We are looking for a crystal among 16 crystals of space group R-3m that contain carbon whose elastic constant C44 is 78.4 GPa, give or take 9.0 GPa. Each candidate is calculated separately with PBEsol in the unnamed code. From earlier calculations we already know the formation energy of every candidate. The values are collected here:

| candidate | formation energy (eV/atom) |
|---|---|
| TiAlC2 | -0.1331 |
| V2GaC | -0.5296 |
| Zr3NbC2N2 | -1.3860 |
| TaVC2 | -0.5776 |
| MgSn3C4N8 | -0.0043 |
| Ti2CO | -1.8867 |
| In4C3 | 0.9750 |
| V2AlC | -0.4910 |
| TaCrC2 | -0.2543 |
| Ta2CS | -0.7721 |
| ThB2C | -0.5576 |
| TaNb3C4 | -0.6494 |
| Zr5Al2C3 | -0.7742 |
| Ti2Ta2VC5 | -0.7619 |
| ScNbC2 | -0.6934 |
| YTaC2 | -0.5748 |

Within crystals of space group R-3m that contain carbon, earlier results link the two properties. Crystals with a higher formation energy mostly have a lower elastic constant C44, and we pick the next candidate with this in mind.

Our first candidate, TaNb3C4, gives an elastic constant C44 of 261.1 GPa. Too high. We pick In4C3, whose formation energy is higher at 0.9750 eV/atom, and obtain 53.5 GPa. The value is below the target, so we go to a lower formation energy. MgSn3C4N8, with -0.0043 eV/atom, gives 20.3 GPa. The result for MgSn3C4N8 breaks the rule of thumb, a reminder that the formation energy is not the only factor. The search continues. We are below the target. The next crystal, V2AlC, has a lower formation energy (-0.4910 eV/atom) and gives 34.1 GPa. To bring the result up, we choose TaVC2, whose formation energy of -0.5776 eV/atom is lower. Its result is 259.8 GPa. We are above the target. The next crystal, V2GaC, has a higher formation energy (-0.5296 eV/atom) and gives 72.2 GPa. That matches the target within the tolerance, and the search ends with this crystal.